The question here is which biaxial strain in the (001) plane brings the volume per atom of Zn4Cu4AsP3 (P-43m) to 15.77 Å³, with a tolerance of 0.03 Å³. The runs were done with PBE in VASP. Runs are possible only at the following settings: -3, -1.5, 0, +1.5 and +3 %.

Starting at 0 %, we get 15.83 Å³. So far the result is too high, and stretching a crystal usually gives it more volume. That points to -1.5 % as the next setting. It gives 15.66 Å³. The target of 15.77 Å³ lies between the results for -1.5 % and 0 %, which are neighbours among the available settings. Neither is within the tolerance, so the search ends without a match. 0 % comes closest, at 15.83 Å³, and linear interpolation puts the target near -0.5 %.